Screening crystals of space group I4_1/amd for a target band gap

I search 8 crystals of space group I4_1/amd for a band gap of 3.44 eV, within 0.20 eV, calculating each candidate in turn with GLLB-SC in GPAW. The crystal structures used here had been relaxed beforehand with PBE.

Below, each candidate is listed with its mean atomic mass, which I already have.

\begin{tabular}{lr}
\hline
candidate & mean atomic mass (u) \\
\hline
ZrSiO4 & 30.55 \\
YInN2 & 57.94 \\
ZrTiO4 & 33.85 \\
ZrSnO4 & 45.66 \\
HfSiO4 & 45.10 \\
YAlN2 & 35.98 \\
YGaN2 & 46.66 \\
LiInO2 & 38.44 \\
\hline
\end{tabular}

The choice follows what earlier results show for crystals of space group I4_1/amd, namely that the band gap tends to fall as the mean atomic mass rises.

1. First I calculate YInN2 and get 2.07 eV.
2. Too low, so I move to a lower mean atomic mass and pick ZrSnO4 (45.66 u). The result is 4.95 eV.
3. That is too high, so I take a crystal with a higher mean atomic mass next: YGaN2, whose mean atomic mass is 46.66 u. It gives 3.38 eV.

The result lies within the tolerance, so this crystal is the one sought.